## Finding a crystal with a given Young's modulus among crystals of three elements

The question is which of 13 crystals of three elements reaches a Young's modulus of 228.05 GPa, to within 10.00 GPa. Each candidate is calculated separately with SevenNet-l3i5, using SevenNet.

Each candidate's mean nearest-neighbour distance is known from earlier calculations. The values are:

| candidate | mean nearest-neighbour distance (Å) |
|---|---|
| NiPtRu2 (P4/mmm) | 2.6614 |
| Si3Ge11Sn2 (Pm) | 2.4828 |
| RbPbI3 (cubic perovskite) | 3.4425 |
| RuMoSi (half-Heusler) | 2.5023 |
| Ta6AlSi (Pm-3) | 2.6537 |
| Zr7NbC4 (R3m) | 2.2532 |
| ScTaO4 (Cmmm) | 2.0144 |
| Si3Ge3Sn2 (Pm) | 2.4664 |
| HfWN2 (P-6m2) | 2.2487 |
| NbMoN2 (P3m1) | 2.1968 |
| ZrHfN2 (C2) | 2.2513 |
| Ga5AsP4 (Cm) | 2.3877 |
| Mg4ZnO5 (Immm) | 2.1256 |

To decide which candidate to try, we use what is known about crystals of three elements. Earlier results show that those with a larger mean nearest-neighbour distance mostly have a lower Young's modulus.

The first calculation is for Si3Ge11Sn2 and gives 68.64 GPa. To raise the result, we choose a smaller mean nearest-neighbour distance. The candidate ScTaO4 (2.0144 Å) gives 228.79 GPa. No further crystals need to be checked, because this result is within the tolerance. This crystal is the one that was looked for.